At which biaxial strain in the (0001) plane does the strain normal to the plane of MgGeN2 (R3m) come to -0.7 %, within 0.1 %? This question is addressed by PBEsol calculations performed with Quantum ESPRESSO. The search is restricted to the discrete settings -1.6, -0.8, +0.8 and +1.6 %.

The search begins at +0.8 %, where the value is -0.3 %. The present value is too high. Because a crystal that is stretched in a plane usually gets thinner across it, the appropriate next setting is +1.6 %, and this yields -0.6 %. This value meets the target within the tolerance, and no further calculations are required.